To answer at which pressure the lattice parameter b of Ge2BiSb3Te8 (Cm) reaches 4.2257 Å within 0.0090 Å, runs with r2SCAN in VASP are carried out. Within this work, runs are possible at 0, 1, 2, 3 and 4 GPa and at no other settings.

Starting at 0 GPa, the calculation gives 4.3017 Å. It is known that pressure usually shortens the lattice parameters. With the present value too high, the next run therefore uses 2 GPa, which yields 4.2506 Å. A straight line through the last two runs reaches the target at about 3.0 GPa. The nearest available setting is 3 GPa, and it gives 4.2041 Å. No setting reaches the target. The neighbouring settings 2 GPa and 3 GPa give results on either side of 4.2257 Å, but neither lies within the tolerance. The closer of the two is 3 GPa, with 4.2041 Å. A straight line between the two results reaches the target at about 2.5 GPa.